At which shear strain between [001] and [010] does WMo3C4 (Imm2) reach a mean nearest-neighbour distance of 2.168 Å, within 0.002 Å? We answer that by running PET-MAD-S 1.6 calculations in UPET 0.3.1. We can only run it at 0, +1.5, +3 and +4.5 %, so those are the settings to pick from.

We start at +1.5 % and get 2.182 Å. We're over the target. To see which way things go, we try 0 %, and that gives 2.192 Å. The linear estimate from the last two runs puts the target at about +3.6 %. At +3 %, the nearest option, we get 2.167 Å. This is close enough to 2.168 Å, within the tolerance, so the search is done after three runs.